# Screening indium-doped crystals for a given change in volume per atom

The aim is to find which of 9 indium-doped crystals has a change in volume per atom of 1.2 %, within 0.1 %. The change in volume per atom is calculated with PET-OMat-S in UPET, one candidate at a time.

The following table summarizes the distance to the site's neighbours of the candidates, as obtained in earlier calculations.

\begin{tabular}{lrrr}
\hline
candidate & crystal structure & defect & mean distance to neighbours (Å) \\
\hline
SiGe3O8 & P2/m & In-doped, cell of 48 atoms & 2.102 \\
CaZn2Sb2 & P-3m1 & In-doped, cell of 30 atoms & 2.878 \\
Zn2GeSnO6 & R3 & In-doped, cell of 40 atoms & 2.148 \\
Zn2SiO4 & I-42d & In-doped, cell of 42 atoms & 2.104 \\
HfVO4 & Cmmm & In-doped, cell of 24 atoms & 2.167 \\
Al3GaSb4 & R3m & In-doped, cell of 32 atoms & 2.813 \\
ZnHgSn2Sb4 & I-4 & In-doped, cell of 32 atoms & 2.860 \\
MgZnAl4O8 & Cm & In-doped, cell of 28 atoms & 2.196 \\
Si5GeSn2 & Pm & In-doped, cell of 32 atoms & 2.630 \\
\hline
\end{tabular}

Earlier results for indium-doped crystals indicate that the distance to the site's neighbours and the change in volume per atom mostly move in opposite directions. Candidates with a larger distance to the site's neighbours are therefore expected to have a smaller change in volume per atom.

Starting with In-doped Si5GeSn2, the search obtains a change in volume per atom of 1.5 %.

This is too high, so the next candidate should have a larger distance to the site's neighbours: In-doped Al3GaSb4, with 2.813 Å. It gives 1.2 %.

That result is within the tolerance, so this is the crystal that was sought.